# Finding the share of Ga replaced by In that gives GaAlP2 (R3m) a target volume per atom

At which share of Ga replaced by In does the volume per atom of GaAlP2 (R3m) reach 21.01 Å³, within 0.10 Å³? You answer this with PBEsol calculations in the unnamed code. For this task, you pick your runs from 0, 33.3, 66.7 and 100 % and from nothing else.

A first calculation at 66.7 % gives 21.92 Å³. Too high, and with only one point you cannot tell the direction. The next run, at 100 %, gives 22.81 Å³. Drawing a straight line through the last two results puts the target near 33 %. The run at 33.3 %, the nearest setting, gives 21.08 Å³. That meets the target within the tolerance. The search ends here, after three runs.